Calculations with PBE+D3(BJ) in Quantum ESPRESSO 7.5 are used to find, among 14 crystals of two elements, a crystal whose electronic permittivity equals 2.9 to within 0.1. Only one candidate is calculated at a time. The following table lists the minimum direct gap of the candidates as determined in earlier calculations.

```
candidate           minimum direct gap (eV)
AlAs (zinc blende)                     1.99
MgCl2 (Pmma)                           4.36
SnO2 (CdI2 type)                       1.78
CaBr2 (Pnnm)                           4.54
HC (P-3m1)                             3.77
BeCl2 (fluorite)                       2.03
CdCl2 (P-4m2)                          2.94
BaCl2 (fluorite)                       5.65
AlCl3 (C2/m)                           5.20
CdCl2 (CdI2 type)                      3.60
CdI2 (P6_3mc)                          2.29
NaF (rock salt)                        6.26
BaI2 (CdI2 type)                       3.92
CdBr2 (P6_3mc)                         2.81
```

Earlier results for crystals of two elements show that those with a larger minimum direct gap mostly have a lower electronic permittivity. This was used to guide the choice of candidates. The calculation for AlAs, chosen as the first candidate, gives 9.4. With the result above the target, NaF is selected next for its larger minimum direct gap of 6.26 eV. This yields 1.9. A straight line through the last two results places the target at a minimum direct gap of about 5.69 eV. Of the remaining candidates, BaCl2 (5.65 eV) comes closest and gives 2.9. This is within the tolerance of the target, 2.9, and this crystal is therefore identified as the one sought. The search ended after three runs.